We're searching for the pressure that gives MgZn4O5 (I-4m2) a minimum direct gap of 1.545 eV, plus or minus 0.005 eV, by running r2SCAN in VASP 6.6.1 at several settings. We can only run the calculation at a fixed set of settings, namely 0, 2.5, 5 and 7.5 GPa.

At 2.5 GPa, the first calculation comes out at 1.575 eV. The result is too high. To find out which direction helps, we make a second run at 0 GPa, which comes out at 1.544 eV. This result is within the tolerance, which ends the search. For exactly 1.545 eV, interpolation between the runs gives a setting of about 0.08 GPa.